We look for the pressure that gives LiMg (CsCl type) a density of 1.355 g/cm³, to within 0.010 g/cm³. Each run is a PBE calculation in SIESTA 5.4.2. Each run must use one of the listed settings. These are 0, 1.5, 3 and 6 GPa.

The first run, at 0 GPa, gives 1.288 g/cm³. Here the result is too low. It is known that pressure raises the density. Following this, we try 3 GPa. It yields 1.413 g/cm³. Draw a straight line through the last two results. It hits the target at about 1.6 GPa. We run the nearest setting, 1.5 GPa, and get 1.356 g/cm³. It meets the tolerance. In total the search took three runs.

The table below lists every run described above, in the order in which it was made.

```
pressure (GPa)  density (g/cm³)
0                         1.288
3                         1.413
1.5                       1.356
```